The question is at which biaxial strain in the (100) plane the density of In3Sb2As (I-4m2) reaches 5.457 g/cm³, within 0.007 g/cm³. Calculations with MACE-MPA-0 in MACE answer it. The set of accessible settings is limited to -0.75, 0, +0.75 and +1.5 %.

At 0 %, the first run gives 5.409 g/cm³. The last result was too low. It follows from physics that stretching a crystal usually lowers its density. The search accordingly proceeds to -0.75 %. The run gives 5.459 g/cm³. At -0.75 % the value is 5.459 g/cm³. This is close enough to 5.457 g/cm³. In total, two runs were made.